# Looking among crystals of three elements for a set minimum direct gap

Which of 15 crystals of three elements has a minimum direct gap of 1.751 eV, to within 0.100 eV? The minimum direct gap is calculated with LDA in CP2K, one candidate at a time.

The mean nearest-neighbour distance of every candidate is already known from earlier calculations. The values are these.

```
candidate	mean nearest-neighbour distance (Å)
ScAlN2 (I4_1/amd)	2.02
KSbF6 (Fm-3m)	1.99
ScNO4 (I4_1/amd)	1.49
ZrTiO4 (P2_1/m)	1.96
Zr3TiSe8 (P-43m)	2.58
ZnAl2Te4 (P-42m)	2.62
SiGeSn2 (P2_1/m)	2.47
MgZnSe2 (P3m1)	2.46
Tl3SbSe3 (R3m)	2.80
Zr3TiO8 (P-43m)	1.98
Si4GeC7 (P-6)	1.66
Si3SnC4 (P-43m)	1.92
GaBP2 (P3m1)	2.06
AlGa4Sb5 (Imm2)	2.62
Al2NCl (Pmn2_1)	2.07
```

Earlier results for crystals of three elements show that those with a larger mean nearest-neighbour distance mostly have a smaller minimum direct gap. This guides the choice here, though the rule is drawn from crystals of three elements only. The first candidate is ZnAl2Te4, with a minimum direct gap of 1.425 eV. Since the value is too low, Zr3TiSe8 is chosen for its smaller mean nearest-neighbour distance of 2.58 Å. Its result is 0.213 eV. This breaks the rule of thumb, as Zr3TiSe8 lies further from the target. Mean nearest-neighbour distance is not everything, so the search carries on. Since the value is too low, Al2NCl is chosen for its smaller mean nearest-neighbour distance of 2.07 Å. Its result is 0.819 eV. The result falls short. Choosing a smaller mean nearest-neighbour distance leads to Si3SnC4 (1.92 Å), which gives 1.758 eV. This is the crystal in question, and the search ends.